Search among crystals of four elements for a chosen effective hole mass

This entry searches 8 crystals of four elements for an effective hole mass of 0.591 mₑ, within 0.008 mₑ. Each candidate is calculated in turn with RPBE in SIESTA 5.4.2. r2SCAN was used for the preceding structure relaxation. For each candidate, the minimum direct gap is known from earlier calculations. The values follow.

```
candidate   structure  minimum direct gap (eV)
SrZn2AsP         P4mm                      0.5
SrMg2AsP         P4mm                      1.8
LaYSc2O6        P-3m1                      3.3
LaTiNO2          Pmma                      0.8
LaHfNO2          Pmma                      1.4
HfTiPb2O6        I4mm                      2.7
MgZn4CdO6          Cm                      1.0
Zn2Cd3HgS6         Cm                      1.3
```

Earlier results for crystals of four elements show that a larger minimum direct gap mostly goes with a larger effective hole mass. This guides the choice of candidates.

The first run is for SrZn2AsP. Its effective hole mass is 0.323 mₑ. This is too low. A crystal with a larger minimum direct gap is next: MgZn4CdO6, with 1.0 eV. It gives 0.595 mₑ. The crystal meets the target. No further candidates are needed.